# Strain along [010] under uniaxial stress as a control on the volume per atom of ZrTiPb2O6 (Amm2)

The task: find the strain along [010] under uniaxial stress at which ZrTiPb2O6 (Amm2) has a volume per atom of 14.29 Å³, within 0.01 Å³. We calculate with PBE in VASP. Runs are available at -2, -1, 0, +1 and +2 % and at no other setting, so the answer must be one of these.

The first run, at 0 %, gives 14.35 Å³.
The value lies above the target. A single run gives no direction, so we add a second run at -1 %, which gives 14.45 Å³.
The last two runs, joined by a straight line, put the target at about +0.6 %. We take +1 % as the nearest setting and find 14.29 Å³.
This result meets the target within the tolerance, and the search ends.

We now collect the runs above in one table, keeping the order in which they ran.

```
strain (%)	volume per atom (Å³)
0	14.35
-1	14.45
1	14.29
```